**Matching a target longitudinal speed of sound within crystals of space group I-42d**

I want to find which of 11 crystals of space group I-42d has a longitudinal speed of sound of 4.34 km/s, within 0.10 km/s. I calculate the longitudinal speed of sound one candidate at a time with PET-OMat-S in UPET 0.3.1. From earlier calculations I already have the volume per atom for every candidate, listed below.

| candidate | volume per atom (Å³) |
|---|---|
| AlAgTe2 | 31.47 |
| CdSnP2 | 26.22 |
| Ga2SnTe | 31.43 |
| KNiO2 | 15.30 |
| GaCuS2 | 19.11 |
| GaAgTe2 | 31.73 |
| ZnGeSb2 | 29.62 |
| CdSnAs2 | 29.60 |
| ScInN2 | 15.37 |
| Tl2GeTe | 36.93 |
| SiSnC2 | 13.10 |

Earlier results for crystals of space group I-42d show that those with a larger volume per atom mostly have a lower longitudinal speed of sound. I use this to guide the choice.

1. Starting with GaAgTe2, I obtain a longitudinal speed of sound of 3.28 km/s.
2. The value falls short, so the next candidate is CdSnP2, with the smaller volume per atom of 26.22 Å³. I get 4.51 km/s.
3. Drawing a straight line through the two most recent results, the target corresponds to a volume per atom of roughly 26.98 Å³. Of the candidates left, CdSnAs2 (29.60 Å³) is nearest, and its result is 3.56 km/s.

After three runs, I have not found a suitable crystal. The results and the search rule place the wanted volume per atom between 26.22 Å³ and 29.60 Å³, and no remaining candidate lies there. CdSnP2 came closest, with 4.51 km/s.